The task is to find the pressure at which HfSn3Se8 (Pm-3m) has a density of 7.2 g/cm³, give or take 0.1 g/cm³. We use PET-MAD-S 1.6 in UPET and try one setting after another. Only 0, 2, 4 and 8 GPa are available as settings for the runs, and any answer must be chosen from among them.

Our first calculation, at 4 GPa, yields 6.8 g/cm³. With a value that is too low, we can use what physics tells us to pick the next setting. In this case pressure raises the density, which points toward 8 GPa, and that setting gives 7.1 g/cm³. The result lies within the tolerance, which means the search is finished. Reaching 7.2 g/cm³ took two runs.